Which of 12 crystals that contain nickel has a volume per atom of 11.9 Å³, within 0.3 Å³? The volume per atom is calculated with PBE+U in VASP, one candidate at a time. For all candidates, the mean atomic mass is known in advance:

```
candidate    structure  mean atomic mass (u)
MnNi2Sn3O9        C2/c                  44.8
Na4V7NiO16          Pm                  27.3
NaNiRhF6        P4_2nm                  33.2
V2Ni3P2O14         P-1                  26.9
CsNiPtF6          Imma                  55.6
Ca2Ni9O13         C2/m                  34.0
Eu2Ga12Ni       P4/nbm                  80.0
Y2TiNiO6        P2_1/c                  38.0
Mn4CoNi3O12       C2/m                  32.3
NiCuGe2O6         C2/c                  36.3
Ni6GeO8         P6_3mc                  36.9
LiLaNi2F8         I422                  34.6
```

Among crystals that contain nickel, a higher mean atomic mass has mostly gone with a larger volume per atom in earlier results, and the search uses this.

LiLaNi2F8 comes first and gives 13.0 Å³. Since that is too high, V2Ni3P2O14, with a lower mean atomic mass of 26.9 u, is next. Result: 12.0 Å³. It meets the target 11.9 Å³, and the search ends with this crystal.